## The in-plane stress of SiC (P6_3mc) as a function of biaxial strain in the (0001) plane: locating the target

This part of the work searches over biaxial strain in the (0001) plane for SiC (P6_3mc) until its in-plane stress matches 5.82 GPa to within 0.60 GPa, using Tersoff calculations in LAMMPS. Runs are only possible at -1, -0.5, +0.5 and +1 %.

At +0.5 %, the starting point, the result is 2.91 GPa. Our current value is too low, and more stretching needs more tensile stress. That tells us which side to search, so the next setting was +1 %, giving 5.70 GPa. That is within the tolerance, so the search ends here after two runs.